Among 11 crystals that contain silicon, we seek a crystal whose minimum direct gap equals 4.6 eV to within 0.1 eV. Candidates are calculated one after the other with PBE, using CP2K 2026.2. All calculations use structures relaxed beforehand with PBEsol. The following table lists the candidates together with the mean atomic mass of each, already known.

```json
[
  {"candidate": "SiO2 (C2)", "mean atomic mass (u)": 20.03},
  {"candidate": "Si5Ge3 (P-43m)", "mean atomic mass (u)": 44.79},
  {"candidate": "TiSiC2 (R3m)", "mean atomic mass (u)": 24.99},
  {"candidate": "ZnCdSi2O6 (C2/c)", "mean atomic mass (u)": 33.00},
  {"candidate": "MgSiN2 (Pna2_1)", "mean atomic mass (u)": 20.10},
  {"candidate": "TiSi3O8 (P-43m)", "mean atomic mass (u)": 21.68},
  {"candidate": "Si3Ge3N8 (Imm2)", "mean atomic mass (u)": 29.59},
  {"candidate": "Zn2SiSnO6 (R3)", "mean atomic mass (u)": 37.35},
  {"candidate": "Zr2HfSiO8 (Pm)", "mean atomic mass (u)": 43.08},
  {"candidate": "Ba6SiSnO10 (I-42m)", "mean atomic mass (u)": 62.82},
  {"candidate": "Zn2MoSiO7 (Cm)", "mean atomic mass (u)": 33.34}
]
```

Within crystals that contain silicon, those with a higher mean atomic mass have in earlier results mostly shown a smaller minimum direct gap. The next candidate is chosen with this in mind.

1. For Zn2SiSnO6, the first candidate, the calculation gives 2.1 eV.
2. The value lies below the target. Choosing a lower mean atomic mass, the next candidate is SiO2 at 20.03 u, giving 5.7 eV.
3. By a linear estimate, the target corresponds to a mean atomic mass of about 25.32 u. The candidate nearest to this, TiSiC2 at 24.99 u, yields 1.4 eV.
4. A straight line through the two latest results reaches the target at a mean atomic mass near 21.30 u. With 21.68 u, TiSi3O8 is the nearest remaining candidate and gives 2.8 eV.
5. This is too low, so a crystal with a lower mean atomic mass is taken next: MgSiN2, with a mean atomic mass of 20.10 u. It gives 4.6 eV.

This is the crystal that was looked for, and the search stops here.